Task: find, among 11 crystals that contain germanium, a crystal whose volume per atom is 11.29 Å³ (tolerance 0.60 Å³). Method: PBEsol, program: VASP, one candidate per run.

For each candidate, the mean atomic mass is already available:

| candidate | structure | mean atomic mass (u) |
|---|---|---|
| ZnCdGeO4 | Pmma | 45 |
| Ge3SnTe4 | Pmmm | 106 |
| GeSnO4 | P-4m2 | 43 |
| Si2GeC | Pmm2 | 35 |
| MnAu2GeS4 | I-42m | 81 |
| Cd2GeSnP4 | I-4 | 68 |
| Ba2Zr2Ge3O12 | R-3 | 46 |
| GeB4 | R-3m | 23 |
| Si2GeSnO8 | P2/m | 31 |
| SiGe2C3 | P3m1 | 35 |
| LaIr3SiGe | P6/mmm | 136 |

Within crystals that contain germanium, earlier results show that candidates with a higher mean atomic mass mostly have a larger volume per atom. The next candidate is chosen accordingly. First candidate: Si2GeSnO8, with 9.27 Å³. Since the value is below the target, we move to a higher mean atomic mass and take GeSnO4, whose mean atomic mass is 43 u. The result is 10.64 Å³. A straight line through the last two results puts the target at a mean atomic mass of about 49 u. Of the remaining candidates, Ba2Zr2Ge3O12 comes nearest (46 u). It gives 12.11 Å³. The last result is too high, so the next candidate has a lower mean atomic mass: ZnCdGeO4, with 45 u. It gives 11.75 Å³. The result is within the tolerance, so this is the crystal that was looked for.